In this protocol the share of Ta replaced by Nb is varied until the density of Ta2O5 (Pbam), calculated with PBEsol in VASP 6.6.1, matches 5.46 g/cm³ within 0.10 g/cm³. Runs are available at 0, 25, 50, 75 and 100 % and at no other setting.

At 100 %, the starting point of the search, the result is 3.66 g/cm³.
The extreme setting used in the first run produced a value that was too low, which leaves only one side of the range open. The run with 50 % follows and gives 4.85 g/cm³.
A straight line through the last two runs reaches the target at about 24 %. The nearest available setting is 25 %, and there the calculation gives 5.43 g/cm³.
That is close enough to the target, so the search stops at this point, having taken three runs.